Aim of this series: the pressure giving Al2GaIn4P7 (R3m) a minimum direct gap of 0.882 eV within 0.004 eV, found from runs with PBEsol in VASP 6.6.1. The runs were limited to 0, 0.5, 1 and 2 GPa. No other settings were possible.

The first run, at 0 GPa, gave 0.833 eV.

The result of the first run, made at an end of the range of settings, was too low. That left only the settings on one side. 1 GPa was tried next and gave 0.879 eV. The search ended here, since the result was inside the tolerance. Total: two runs.